Among 15 films with (11-20) faces, one is sought whose surface energy lies within 0.1 J/m² of 1.7 J/m². The surface energy is obtained candidate by candidate from PBEsol calculations in VASP 6.6.1. The following table gives, for each candidate, the mean nearest-neighbour distance as found in earlier calculations.

```json
[
  {"candidate": "MgCdAsCl(11-20)", "crystal structure": "P3m1", "film": "6.6 Å", "mean nearest-neighbour distance (Å)": 2.4884},
  {"candidate": "In5As4P(11-20)", "crystal structure": "R3m", "film": "6.4 Å", "mean nearest-neighbour distance (Å)": 2.6013},
  {"candidate": "BN(11-20)", "crystal structure": "wurtzite", "film": "3.8 Å", "mean nearest-neighbour distance (Å)": 1.4581},
  {"candidate": "NaSbTeSe(11-20)", "crystal structure": "R3m", "film": "6.3 Å", "mean nearest-neighbour distance (Å)": 2.7653},
  {"candidate": "YScO3(11-20)", "crystal structure": "R3c", "film": "5.5 Å", "mean nearest-neighbour distance (Å)": 2.0667},
  {"candidate": "HfSiC2(11-20)", "crystal structure": "R3m", "film": "6.6 Å", "mean nearest-neighbour distance (Å)": 1.9149},
  {"candidate": "BaLu2Zr(11-20)", "crystal structure": "P-6m2", "film": "3.5 Å", "mean nearest-neighbour distance (Å)": 3.2297},
  {"candidate": "Na4HgP2(11-20)", "crystal structure": "R-3m", "film": "5.0 Å", "mean nearest-neighbour distance (Å)": 2.6127},
  {"candidate": "NiAs(11-20)", "crystal structure": "NiAs type", "film": "7.2 Å", "mean nearest-neighbour distance (Å)": 2.3272},
  {"candidate": "Al3Sb2As(11-20)", "crystal structure": "P3m1", "film": "6.4 Å", "mean nearest-neighbour distance (Å)": 2.5593},
  {"candidate": "Si3C(11-20)", "crystal structure": "P3m1", "film": "10.1 Å", "mean nearest-neighbour distance (Å)": 1.9968},
  {"candidate": "Ga2InP3(11-20)", "crystal structure": "P3m1", "film": "7.9 Å", "mean nearest-neighbour distance (Å)": 2.3624},
  {"candidate": "Al3In2As2P3(11-20)", "crystal structure": "R3m", "film": "6.1 Å", "mean nearest-neighbour distance (Å)": 2.3980},
  {"candidate": "AlInSbP(11-20)", "crystal structure": "R3m", "film": "6.4 Å", "mean nearest-neighbour distance (Å)": 2.4699},
  {"candidate": "NaBiSeS(11-20)", "crystal structure": "R3m", "film": "8.2 Å", "mean nearest-neighbour distance (Å)": 2.6574}
]
```

Earlier results for films with (11-20) faces show that those with a larger mean nearest-neighbour distance mostly have a lower surface energy. This guides the choice of candidate.

Ga2InP3(11-20) is taken first. Its surface energy is 0.7 J/m². The value lies below the target, so HfSiC2(11-20), whose mean nearest-neighbour distance of 1.9149 Å is smaller, is calculated next, giving 1.7 J/m². This crystal meets the target within the tolerance and is the one sought, found after two runs.